The question here is the pressure at which the lattice parameter a of HgPbTeSe (P4/mmm) comes to 4.32 Å, within 0.01 Å. It is answered by calculations with PBEsol in VASP 6.6.1. Calculations can be done at 0, 2, 4 and 6 GPa and at no other setting.

The search begins at 4 GPa, with a result of 4.27 Å. It is known that pressure usually shortens the lattice parameters. With the current value too low, the search continues at 0 GPa, which yields 4.38 Å. A straight line through the last two runs reaches the target at about 2.2 GPa. The nearest setting available is 2 GPa, which gives 4.32 Å. With this value the target of 4.32 Å is met, and no further run is needed.